# Selecting among crystals that contain fluorine by density

Goal: a density of 5.0 g/cm³, within 0.1 g/cm³, among 8 crystals that contain fluorine. Candidates are calculated singly with MACE-MPA-0+D3(BJ) in MACE 0.3.16.

The mean atomic mass of each candidate is already known and is listed below.

| candidate | structure | mean atomic mass (u) |
|---|---|---|
| BiAsN2F2 | C2/c | 58.32 |
| Rb2InAgF6 | Fm-3m | 50.76 |
| Cs2InAgF6 | Fm-3m | 60.25 |
| BaSnF4 | P4/nmm | 55.34 |
| KVF3 | cubic perovskite | 29.41 |
| InF3 | ReO3 type | 42.95 |
| CsCaF3 | cubic perovskite | 46.00 |
| Cs2NaFeF6 | Fm-3m | 45.86 |

Among crystals that contain fluorine, a higher mean atomic mass mostly goes with a higher density, as earlier results show. The search uses this to pick candidates.

For the first candidate, Cs2NaFeF6, the result is 4.4 g/cm³. The result is too low. With a higher mean atomic mass of 55.34 u, BaSnF4 is next and gives 5.2 g/cm³. A straight line through the last two points reaches the target at a mean atomic mass near 52.97 u. Closest among the rest is Rb2InAgF6, with 50.76 u, giving 4.5 g/cm³. The search ends without a match. From the results so far and the rule that guided the search, the wanted crystal should have a mean atomic mass between 50.76 u and 55.34 u. None of the untried candidates falls in that range. The closest result is that of BaSnF4, with 5.2 g/cm³.